### Matching a wanted ionisation energy among films with (001) faces

We search 9 films with (001) faces for an ionisation energy of 8.3 eV, allowing a deviation of 0.1 eV. The calculations, one candidate at a time, use HSE06@PBE in GPAW. The structures entering these calculations come from an earlier relaxation with r2SCAN. From earlier calculations we know the band gap of each candidate, and these values are collected in the table that follows.

| candidate | crystal structure | film | band gap (eV) |
|---|---|---|---|
| CaSe(001) | rock salt | 8.8 Å | 3.4 |
| AlGaS3(001) | C2/m | 6.8 Å | 3.1 |
| SnS2(001) | Fd-3m | 10.4 Å | 1.8 |
| SiGe2(001) | C2/c | 6.5 Å, H-capped | 1.8 |
| BeO(001) | P4_2/mnm | 13.4 Å | 7.1 |
| Ge2SnO6(001) | C2/c | 7.9 Å | 2.7 |
| Si3Sn(001) | Cmcm | 6.0 Å, H-capped | 2.1 |
| NaBF4(001) | Cmcm | 10.4 Å | 10.0 |
| PtSnSe(001) | P2_13 | 6.4 Å | 1.1 |

We can guide the search with a trend seen in earlier results for films with (001) faces: where the band gap is larger, the ionisation energy is mostly higher as well.

We begin the search with NaBF4(001), obtaining an ionisation energy of 11.1 eV. Because the value is above the target, we look for a smaller band gap and take BeO(001) (7.1 eV). Its result is 8.3 eV. That makes this crystal the one sought, and no further candidates need to be checked.